Among 13 crystals that contain cobalt, one with a density of 6.511 g/cm³, within 0.200 g/cm³, is sought. Calculations with PET-OMat-S in UPET 0.3.1 are run one candidate at a time.

The table below gives the mean atomic mass of each candidate, which is already known.

```
candidate	structure	mean atomic mass (u)
Co6NiCu	Pm	59.5
Fe2Co4AgSi	R-3m	60.4
Co2WMoO8	P2	43.8
ErCoAgB2	I-4m2	71.1
TaCo2Cu	P3m1	90.6
Mn4Fe3CoPt4	Pmm2	102.2
CoCu2	I4/mmm	62.0
CoAg	WC type	83.4
Mn3Zn2Co6Sb	P-3m1	64.2
ZrCo6Si2Ge4	P-6m2	60.9
TaCo2Ir	P4/mmm	122.8
Co4NiRh	P3m1	66.2
Fe2CoSn	F-43m	72.3
```

Earlier results for crystals that contain cobalt show a trend. Those with a higher mean atomic mass mostly have a higher density. We use this to guide the choice.

For Mn4Fe3CoPt4, the first candidate, the calculated density is 12.733 g/cm³.

Too high. A crystal with a lower mean atomic mass is next. Co2WMoO8 has 43.8 u and gives 6.438 g/cm³.

This matches the target of 6.511 g/cm³. The search stops with this crystal.